The runs below search 13 crystals that contain silicon for one with an effective hole mass of 0.7 mₑ, within 0.1 mₑ. Candidates are taken in turn, and each is calculated with r2SCAN in the unnamed plane-wave code. The geometries come from an earlier relaxation with PBEsol and were kept as they were for the present calculations. For each candidate, the band gap is already available from earlier calculations and is collected in the table that follows.

| candidate | structure | band gap (eV) |
|---|---|---|
| Si8Ge3Sn | P1 | 0.64 |
| SiGe | R3m | 0.67 |
| Si4GeSn | P-1 | 0.65 |
| Sc2Al2SiO8 | C2/m | 4.42 |
| Hf3Si3N8 | R3 | 3.22 |
| ZrSi3Ge2N8 | Pm | 2.94 |
| Si3Ge5Sn2 | C2 | 0.71 |
| SiGe4SnN8 | R3m | 2.03 |
| SiGe3O8 | C2 | 4.45 |
| Si2GeSnO8 | Imm2 | 3.41 |
| ZrHf2Si3N8 | P1 | 3.10 |
| MnCd2SiO6 | Fm-3m | 0.90 |
| Si5SnC6 | Cm | 1.20 |

In earlier results for crystals that contain silicon, a larger effective hole mass mostly appears together with a larger band gap, and the search used this relation to decide which candidates to calculate. The search begins with SiGe3O8, and the calculation gives 2.8 mₑ. Being above the target, this calls for a smaller band gap. The next candidate is therefore Si3Ge5Sn2, whose band gap of 0.71 eV leads to 0.1 mₑ. The last two results, joined by a straight line, point to a band gap of about 1.54 eV. Since Si5SnC6 comes nearest among those left, with 1.20 eV, it is calculated next and gives 0.5 mₑ. Since the value lies below the target, the search moves to a larger band gap and takes SiGe4SnN8 (2.03 eV), which yields 0.7 mₑ. This crystal is therefore the one the search was looking for, found after four runs.